We look among 10 lead-doped crystals for one with a substitution energy of 2.715 eV, within 0.200 eV. The substitution energy is calculated with PBEsol in the unnamed plane-wave code, one candidate after another. As a starting point, earlier calculations supply the change in volume per atom of each candidate, summarised below.

```
candidate   crystal structure                      defect  change in volume (%)
NaZnAs                 P4/nmm  Pb-doped, cell of 24 atoms                  6.75
Ta2NbN3                    P3  Pb-doped, cell of 36 atoms                  1.71
SiO2                   P3_221  Pb-doped, cell of 27 atoms                  4.63
InCuTe2                 I-42d  Pb-doped, cell of 32 atoms                  1.24
Ag6Au7                   R-3m  Pb-doped, cell of 52 atoms                  1.01
InNi3Sn2               P6/mmm  Pb-doped, cell of 36 atoms                  0.49
Lu3GaO6                   R-3  Pb-doped, cell of 40 atoms                  3.79
In4Te3                   R-3m  Pb-doped, cell of 28 atoms                  1.20
Mg3Sc              Cu3Au type  Pb-doped, cell of 32 atoms                 -0.06
Ba3In2O5F2             I4/mmm  Pb-doped, cell of 24 atoms                  3.78
```

Earlier results for lead-doped crystals show that those with a larger change in volume per atom mostly have a higher substitution energy. We use this to guide the choice among the candidates. The search opens with Pb-doped InCuTe2, which gives 0.729 eV. To raise the value, the next candidate is Pb-doped Ba3In2O5F2, with a larger change in volume per atom, namely 3.78 %. Its result is 2.211 eV. A straight line through the last two results puts the target at a change in volume per atom of about 4.64 %. Of the candidates left, Pb-doped SiO2 comes nearest, at 4.63 %, and it gives 7.495 eV. The linear estimate from the last two results is a change in volume per atom of about 3.86 %. Among the remaining crystals, Pb-doped Lu3GaO6, with 3.79 %, is nearest, and its value is 4.446 eV. At this point the search has come up empty. Read through the rule that steered the search, the results so far suggest that the crystal we want should have a change in volume per atom between 3.78 % and 3.79 %. None of the candidates we have not yet tried has a value in that window. Of all the crystals computed, Pb-doped Ba3In2O5F2 came closest, at 2.211 eV.